Task: among 12 crystals of space group R3m, find one with a minimum optical phonon frequency of 60.6 cm⁻¹ ± 1.0 cm⁻¹. Candidates are calculated one by one with PBEsol+D3 in SIESTA 5.4.2. Earlier calculations give the volume per atom of all candidates. They are collected in the following table.

```
candidate,volume per atom (Å³)
SiPbCS,21.6
In2TeSe,31.6
InSbTeSe2,26.5
BiSbTe3,32.2
GaSbTeSe2,24.7
GaAlAs2,22.9
Al2SeS,22.8
BiSbSe3,26.8
MgGaInSe4,25.2
AlInAs2,25.4
BiSbS3,23.9
Mg2Zn3O5,11.8
```

For crystals of space group R3m, a larger volume per atom has mostly been found together with a lower minimum optical phonon frequency in earlier results. The next candidate was selected on this basis.

First run, Al2SeS: minimum optical phonon frequency 73.2 cm⁻¹. Above target, hence a candidate with a larger volume per atom: BiSbSe3 (volume per atom 26.8 Å³) gives 54.3 cm⁻¹. A straight line through the last two results puts the target at a volume per atom of about 25.5 Å³. Of those left, AlInAs2 comes nearest (25.4 Å³) and gives 50.7 cm⁻¹. AlInAs2 does not follow the rule of thumb: its result moved away from the target. Factors besides the volume per atom matter. Search continued. To raise the value, BiSbS3 is calculated (volume per atom 23.9 Å³, smaller): 56.6 cm⁻¹. The target corresponds, by a straight line through the two latest results, to a volume per atom of about 22.9 Å³. GaAlAs2 is closest at 22.9 Å³. It gives 61.2 cm⁻¹. This result meets the target of 60.6 cm⁻¹, so the crystal sought has been found, after five runs.